**Setting the volume per atom of Ba2TiRuO6 (P4/mmm) by means of the biaxial strain in the (100) plane**

To find the biaxial strain in the (100) plane that gives Ba2TiRuO6 (P4/mmm) a volume per atom of 13.23 Å³ within 0.01 Å³, I ran a series of PET-OMat-S calculations with UPET 0.3.1. Only a fixed set of settings could be run, namely 0, +0.5, +1 and +1.5 %.

At 0 %, the first calculation yielded 13.16 Å³. The last result was too low, and because stretching a crystal usually gives it more volume, the following run used +0.5 %. It returned 13.23 Å³. Since this value lies within the tolerance, no further runs were needed, and the search took two runs in total.